**Finding the share of Te replaced by Se that gives InSbTe3 (single layer) a chosen band gap**

Our question is at what share of Te replaced by Se the band gap of InSbTe3 (single layer) reaches 0.508 eV, allowing a tolerance of 0.030 eV. To answer it, we run calculations with r2SCAN in VASP. It is important to know that the atomic positions and cell shapes came from an earlier relaxation with PBEsol. Only 0, 16.7, 66.7, 83.3 and 100 % are available as settings for the runs, and any answer must be chosen from among them.

Our first calculation, at 83.3 %, yields 0.838 eV. So far the result is too high. With only one point we do not know which way the setting should move, so a second run at 16.7 % follows, giving 0.506 eV. The result lies within the tolerance, which means the search is finished. Reaching 0.508 eV took two runs.